This search goes through 14 crystals of space group P-1, one at a time, until one shows a density of 5.089 g/cm³ within 0.080 g/cm³. Method: PBE in GPAW.

The mean atomic mass is already known for every candidate and is listed below.

\begin{tabular}{lr}
\hline
candidate & mean atomic mass (u) \\
\hline
BiSbAs2O10 & 45.8 \\
HfNF & 70.5 \\
AgPbF6 & 53.6 \\
SiGeSn2O8 & 38.8 \\
AgSiF6 & 31.2 \\
HfSi2GeO8 & 36.3 \\
AlCu & 45.3 \\
MnAlO3 & 26.0 \\
ZnCdPt2F12 & 49.7 \\
CaFe2O4 & 30.8 \\
AgSnF6 & 42.6 \\
CoCuP4 & 41.1 \\
TiAl12WMo2 & 46.7 \\
AgGeF6 & 36.8 \\
\hline
\end{tabular}

Guide for the choice: in earlier results for crystals of space group P-1, mean atomic mass and density mostly rise together, a higher mean atomic mass with a higher density.

The first candidate is MnAlO3. Its density comes out as 4.425 g/cm³. Since the value is too low, AgSiF6 is tried next for its higher mean atomic mass of 31.2 u. It gives 3.857 g/cm³. AgSiF6 breaks the rule of thumb: its result lies further from the target. The mean atomic mass does not settle everything, and the search continues. To raise the result, the next crystal has a higher mean atomic mass: AgSnF6, at 42.6 u. Its calculation gives 4.307 g/cm³. To raise the result, the next crystal has a higher mean atomic mass: ZnCdPt2F12, at 49.7 u. Its calculation gives 5.881 g/cm³. A straight line through the last two results puts the target at a mean atomic mass of about 46.1 u. Of those left, BiSbAs2O10 comes nearest (45.8 u) and gives 5.147 g/cm³. The search ends here, with this crystal as the answer.